Choosing the share of Nb replaced by Ta at which Nb3W3C5 (Cm) attains a required bulk modulus

We want the share of Nb replaced by Ta at which Nb3W3C5 (Cm) has a bulk modulus of 301 GPa, within 3 GPa. To find it, runs are made with PET-MAD-S 1.6 in UPET 0.3.1. Only the settings 0, 33.3, 66.7 and 100 % are available for calculation.

At 0 %, the starting point, the result is 246 GPa. With the first run already at an end of the range and its value too low, there was just one direction left to go. Moving that way to 66.7 % gave 302 GPa. This is within the tolerance of the target, and the search is complete. An interpolation between the runs puts the point of exactly 301 GPa at roughly 65.5 %.